We want to find the strain along [1-100] under uniaxial stress at which ScInB2O6 (R-3) has a transverse strain of −0.80 %, to within 0.09 %. The calculations are done with PBEsol in VASP. Keep in mind that calculations are possible at -2.4, -1.2, +1.2 and +2.4 % and at no other settings.

The first run, at −2.4 %, gives 0.87 %.

Known from physics: a crystal that is stretched in one direction usually shrinks across it. With the current value too high, the search moves to −1.2 % and obtains 0.43 %.

From a linear estimate through the two most recent runs, the target should lie at about +2.2 %. The next run is at +2.4 %, the nearest available setting, and gives −0.84 %.

The result is within the tolerance, which completes the search. In total we made three runs.